This search looks for the share of Zn replaced by Cd at which MgZn2O3 (Cm) reaches a lattice parameter b of 3.40 Å, within 0.01 Å. I ran the calculations with PBE in VASP 6.6.1. Calculations can be carried out at 0, 25, 50, 75 and 100 % and at no other setting.

Starting point: 100 %, result 3.51 Å. Because the first result was too high at the extreme setting, only one side of the range is left to search. I took 50 % next and obtained 3.40 Å. The result lies within the tolerance of the target, so no further runs are needed.